## Which of the crystals of space group Amm2 has the density we need

My goal was to find, among 12 crystals of space group Amm2, one whose density comes to 6.2 g/cm³ within 0.1 g/cm³. I ran LDA calculations in CP2K for one candidate at a time.

The table below gives the mean atomic mass of each candidate, known before the search.

| candidate | mean atomic mass (u) |
|---|---|
| AlB3N4 | 14.4 |
| KYCu2O4 | 39.9 |
| Al2In2SbP3 | 62.3 |
| GaIn3BiAs3 | 106.0 |
| Al2Ga2Sb3P | 73.7 |
| La2I3F3 | 89.4 |
| MoSnO5 | 42.1 |
| ZrTi3N4O2 | 32.3 |
| Mg4Te2SeS | 57.9 |
| Al2Ga2AsP3 | 45.2 |
| Mg4TeS3 | 40.1 |
| Al3InSb4 | 85.4 |

From what we already know about crystals of space group Amm2, a higher density usually comes with a higher mean atomic mass. That guided the next pick.

1. For Al3InSb4, my first calculation, I got 4.8 g/cm³.
2. That was too low. I tried GaIn3BiAs3 next, with a mean atomic mass of 106.0 u, which is higher, and found 6.2 g/cm³.

So this one fits, and I did not need to look further.